**The minimum direct gap of crystals of four elements: a search for a target value**

Our question: which of 9 crystals of four elements has a minimum direct gap of 3.81 eV, within 0.10 eV? We calculate the minimum direct gap for one candidate at a time, with AM05 in ABINIT 10.8.3. Before these calculations, each structure was relaxed with PBEsol. We already know the mean atomic mass for every candidate. Here it is:

\begin{tabular}{lr}
\hline
candidate & mean atomic mass (u) \\
\hline
Zr2HfSnO8 (I-42m) & 50.6 \\
Mg4SiSnO8 (F-43m) & 26.6 \\
LaAgSO (P3m1) & 73.7 \\
Mg4SiGeO8 (F-43m) & 23.3 \\
ScAlMgO4 (R3m) & 22.9 \\
Sc4AlInN6 (Cm) & 33.8 \\
ZrTiPb2O6 (Fm-3m) & 64.9 \\
Hf2SiSnO8 (I-4m2) & 52.6 \\
LuYSi2O7 (C2) & 39.3 \\
\hline
\end{tabular}

Among crystals of four elements, a higher mean atomic mass mostly goes with a smaller minimum direct gap. This guides our choice.

First up: LuYSi2O7. We get a minimum direct gap of 4.94 eV. Since the value exceeds the target, the next candidate should have a higher mean atomic mass. This is Hf2SiSnO8, at 52.6 u, which yields 3.55 eV. Fit a straight line to the last two points. The target falls at a mean atomic mass of roughly 50.1 u. We pick Zr2HfSnO8 (50.6 u), the nearest one left. We get 3.78 eV. This crystal meets the target, 3.81 eV, and we stop after three runs.